# Finding the biaxial strain in the (100) plane that gives Sr2HfRuO6 (C2/m) a chosen strain normal to the plane

For Sr2HfRuO6 (C2/m) I look for the biaxial strain in the (100) plane at which the strain normal to the plane comes to 0.55 %, within 0.05 %, using PBEsol calculations in VASP. For this question I work with the settings -1, -0.5, +0.5 and +1 % only, because those are the ones at which a run can be done.

To start, I take +1 % and get −0.49 %.

Since the value is too low and a crystal that is stretched in a plane usually gets thinner across it, I shift to +0.5 %. The result there is −0.25 %.

If the value changed linearly, the target would be reached at about −1.17 %. The closest available setting is −1 %. It gives 0.52 %.

This is near enough to 0.55 %, and the search is finished.